Calculations with LDA, run in CP2K, were used to find the share of O replaced by C that brings the lattice parameter a of PbO2 (rutile) to 4.8988 Å, allowing a deviation of 0.0040 Å. For this question the available runs cover 0, 3.12, 6.25 and 12.5 % only.

The opening run is made at 0 % and comes out at 4.8822 Å. The opening run sat at the end of the available range and fell short of the target. Only one direction is left to try, so 6.25 % follows, with a result of 4.9222 Å. A straight line through the last two runs reaches the target at about 2.6 %. The nearest available setting is 3.12 %, which gives 4.9000 Å. The result lies within the allowed deviation from the target, so the search ends after three runs.